This part searches for a value of the pressure that brings the mean nearest-neighbour distance of MgAl2C2 (P-3m1) to 2.0698 Å. Results within 0.0020 Å count as a match. The method is PBEsol, and the program is VASP. Results can be computed for 0, 2, 4 and 8 GPa, but not for any other setting.

The first calculation is at 0 GPa. The result is 2.1016 Å.
So far the result is too high. Since pressure usually brings the atoms closer together, the next setting should be 4 GPa. The run with 4 GPa gives 2.0848 Å.
I drew a straight line through the last two results. It meets the target at about 7.6 GPa. The nearest setting is 8 GPa, which gives 2.0698 Å.
The result matches 2.0698 Å within the tolerance. So the search stops after three runs.

All runs are collected in the following table. They appear in the order in which they were done.

```
pressure (GPa)  mean nearest-neighbour distance (Å)
0                                            2.1016
4                                            2.0848
8                                            2.0698
```